# Searching crystals of two elements for a target minimum direct gap

Among 9 crystals of two elements, we seek one whose minimum direct gap is 2.60 eV within 0.10 eV, calculating candidates one by one with HSEsol in VASP 6.6.1. The crystal structures had been relaxed beforehand with PBEsol.

Known values of mean atomic mass for the candidates are as follows.

```
candidate     structure  mean atomic mass (u)
BiCl3         ReO3 type                 78.83
MgSe        zinc blende                 51.64
RuSe2              Pnnm                 86.34
SiGe                 Pm                 50.36
Cu2S       antifluorite                 53.05
GaSb           wurtzite                 95.74
InSb        zinc blende                118.29
TiO2             P3_121                 26.62
Si7Ge              P3m1                 33.65
```

The choice is guided by earlier results for crystals of two elements: in these, a higher mean atomic mass mostly comes with a smaller minimum direct gap.

SiGe comes first and gives 1.06 eV.

This is too low, so a crystal with a lower mean atomic mass is next: TiO2, with 26.62 u. It gives 5.10 eV.

A straight line through the last two results puts the target at a mean atomic mass of about 41.31 u. Of the remaining candidates, Si7Ge comes nearest with 33.65 u and gives 1.48 eV.

At this point the search is closed without a result. Its guiding rule and the values obtained so far require mean atomic mass between 26.62 u and 33.65 u. The untried candidates all lie outside this window. The nearest computed value was Si7Ge's, at 1.48 eV.